The task is to find the biaxial strain in the (0001) plane that gives ZnCdSe2 (R3m) a minimum direct gap of 1.592 eV, to within 0.002 eV. The minimum direct gap is calculated with HSE06@PBE in GPAW 26.7.0. The calculations start from structures relaxed with another method, PBEsol. Only the settings 0, +1, +2 and +3 % can be computed.

The search starts at 0 %, where the value is 1.597 eV.
With the first run at the edge of the range and its value too high, one side of the range is closed. The next run is at +1 %. Its value is 1.593 eV.
The result falls within the tolerance around the target. The search is complete after two runs.